Finding the biaxial strain in the (0001) plane that gives MgGeN2 (R-3m) a target band gap

This search asks at which biaxial strain in the (0001) plane the band gap of MgGeN2 (R-3m) reaches 3.09 eV, within 0.02 eV. r2SCAN calculations in the unnamed code answer it. A prior relaxation with PBEsol provides the crystal structures for these calculations. The data set contains runs at -2, -1, 0, +1 and +2 % only.

The first run, at 0 %, gives 3.01 eV.

The value lies below the target. A single run cannot tell the direction, so we try +2 % next and obtain 2.69 eV.

We reverse the direction and run at −2 %, which returns 3.18 eV.

A straight line through the two latest runs hits the target at roughly −1.3 %. At −1 %, the nearest available setting, the result is 3.09 eV.

This lies within the tolerance, so the search stops.